Which of these 11 crystals that contain nitrogen has an effective electron mass of 0.48 mₑ, within 0.03 mₑ? The effective electron mass is calculated with r2SCAN in VASP, one candidate at a time.

From earlier calculations, the candidates have the following values of band gap:

\begin{tabular}{lrr}
\hline
candidate & structure & band gap (eV) \\
\hline
YSc2InN4 & P4mm & 0.80 \\
In2BN3 & P3m1 & 0.51 \\
In3BN4 & P3m1 & 0.40 \\
BaHfN2O8 & P-3m1 & 3.73 \\
Zr2CN4 & P-3m1 & 2.33 \\
Ca2TaN3 & C2/m & 1.23 \\
Al3P2N & Imm2 & 0.69 \\
YScInN3 & P3m1 & 1.56 \\
Sc6Al3GaN10 & Amm2 & 0.73 \\
Ta3N5 & Imm2 & 1.71 \\
Al3In5N8 & C2/m & 1.67 \\
\hline
\end{tabular}

In earlier results for crystals that contain nitrogen, the ones with a larger band gap have mostly had a larger effective electron mass too. We use this to pick the next candidate. First up is In3BN4. Its effective electron mass comes out at 0.07 mₑ. Since that is too low, we pick Ca2TaN3, whose band gap is larger at 1.23 eV. Its result is 0.36 mₑ. Drawing a straight line through the last two points, the target should sit near a band gap of 1.57 eV. YScInN3 is nearest among those left, with 1.56 eV, and comes out at 0.49 mₑ. That fits, so the search stops with this crystal.